Target: a minimum direct gap of 3.02 eV, within 0.10 eV. Candidates: 14 crystals that contain germanium. Method: GFN1-xTB in tblite 0.8.0, one candidate per run. Structures come from a prior relaxation with PBEsol.

The table lists the known mean atomic mass of each candidate.

```
candidate  structure  mean atomic mass (u)
Si15Ge          P3m1                    31
Si6GeC7          R3m                    23
Si5GeN8           Pm                    23
Si7Ge            R3m                    34
Si9Ge            R3m                    33
Si4Ge            R3m                    37
Si3Ge            R3m                    39
Si4Ge           R-3m                    37
Si12Ge3Sn         Cm                    42
Si5Ge6Sn          Cm                    58
Si4GeC5         P3m1                    25
Si13Ge           R3m                    31
SiGe              Cm                    50
Si7Ge3           R3m                    41
```

Within crystals that contain germanium, earlier results indicate that the minimum direct gap is mostly smaller where the mean atomic mass is higher. This guides which candidate comes next.

Candidate one is Si13Ge, at 1.06 eV.

The value falls short of the target, which points to a lower mean atomic mass. Si6GeC7, with 23 u, gives 2.99 eV.

With this result, the crystal sought is found after two runs.